Target: a mean nearest-neighbour distance of 2.89 Å, within 0.03 Å, for one of 10 crystals of space group Pmm2. Calculations are done one at a time with PET-OMAD-S in UPET 0.3.1.

Known mean atomic masses of the candidates:

```
candidate  mean atomic mass (u)
Ca3SbP                     54.6
KLaTi2O6                   37.0
Hf5Nb                     164.2
Y2AlGaN4                   41.3
ScTiGa2                    58.1
Ga5InAs6                   76.1
YInB2N4                    35.2
PtIrW2                    188.7
ReWP2                     108.0
LiScTeS                    52.9
```

Choice of candidate uses a trend from earlier results: among crystals of space group Pmm2, those with a higher mean atomic mass mostly have a larger mean nearest-neighbour distance. Run 1 is Y2AlGaN4. Result: 2.03 Å. The result lies below the target. The next candidate therefore has a higher mean atomic mass: Hf5Nb, at 164.2 u, which gives 2.87 Å. That matches. Search done after two runs.